**Finding the share of W replaced by Re that gives W3MoTe8 (Pm) a target mean nearest-neighbour distance**

We look for the share of W replaced by Re at which W3MoTe8 (Pm) has a mean nearest-neighbour distance of 2.68 Å, within 0.01 Å, and run PBE+D3(BJ) calculations in VASP 6.6.1 to find it. The data set contains runs at 0, 33.3, 66.7 and 100 % only.

The first run, at 33.3 %, gives 2.72 Å. Since the value is too high and one run gives no direction, the next run goes to 0 %. It returns 2.74 Å. A straight line through the last two runs reaches the target at about 100 %. The nearest available setting is 100 %, which gives 2.68 Å. This lies within the tolerance, so the search stops.

The table below lists every run described above, in the order we made them.

```json
[
  {"share replaced (%)": 33.3, "mean nearest-neighbour distance (Å)": 2.72},
  {"share replaced (%)": 0, "mean nearest-neighbour distance (Å)": 2.74},
  {"share replaced (%)": 100, "mean nearest-neighbour distance (Å)": 2.68}
]
```